## Which of the crystals of three elements has the wanted density?

Our aim was to find a candidate among 11 crystals of three elements with a density within 0.200 g/cm³ of 5.366 g/cm³. The calculations were done one crystal at a time in SIESTA with LDA.

The table below lists the mean atomic mass of each candidate, which we already know.

```
candidate         structure  mean atomic mass (u)
InTlSb2              P4/mmm                 140.7
NbPtS4                 P2/m                  69.4
CuRh2Te4             spinel                 111.4
Sn2OF5                 C2/m                  43.6
Zr5SiN6                C2/m                  47.4
Au3PdSb                P2/m                 163.8
LiSc2Ir             Heusler                  72.3
TlBiTe2                R-3m                 167.1
Mg2SeS                 Ima2                  39.9
Li3PO4                 Pnma                  14.5
KNbSe3     cubic perovskite                  73.8
```

Earlier results for crystals of three elements show that those with a higher mean atomic mass mostly have a higher density. We used this to guide which candidate to try.

We started with Au3PdSb, which gives 14.501 g/cm³. This is higher than we want, so we went to Li3PO4, whose mean atomic mass of 14.5 u is lower. We get 2.537 g/cm³. A straight line through the last two results puts the target at a mean atomic mass of about 49.8 u. Of the candidates left, Zr5SiN6 comes nearest (47.4 u), and it gives 7.091 g/cm³. From a straight line through the last two results, the target lies at a mean atomic mass of about 34.9 u. The nearest candidate left is Mg2SeS, with 39.9 u, giving 2.749 g/cm³. The value is below the target, so we picked Sn2OF5, which has a higher mean atomic mass (43.6 u). Its result is 5.299 g/cm³. This crystal fits the target of 5.366 g/cm³, and the search ends after five runs.